Our aim is a mean nearest-neighbour distance of 2.1314 Å for FeMo3N4 (P2/m), within 0.0004 Å, by choosing the strain along [010] under uniaxial stress. We find the right setting through PBE calculations done with VASP 6.6.1. Keep in mind that runs are possible at -3, -1.5, 0, +1.5 and +3 % and at no other settings.

A first run at 0 % gives a value of 2.1307 Å. This is too low, and a single run does not tell us which way to go, so we make a second run at +3 %. It gives 2.1273 Å. We moved the wrong way, and the next run is at -1.5 %, on the other side. It yields 2.1326 Å. Between -1.5 % and 0 % there is no further setting to try, and the target of 2.1314 Å sits between their results without either one being close enough. We therefore report 0 %, whose result of 2.1307 Å is the closer one. If the value changed linearly between the two, the target would be reached at about -0.6 %.

For reference, here are all of these runs again, in the order in which they were made.

```
strain (%)	mean nearest-neighbour distance (Å)
0	2.1307
3	2.1273
-1.5	2.1326
```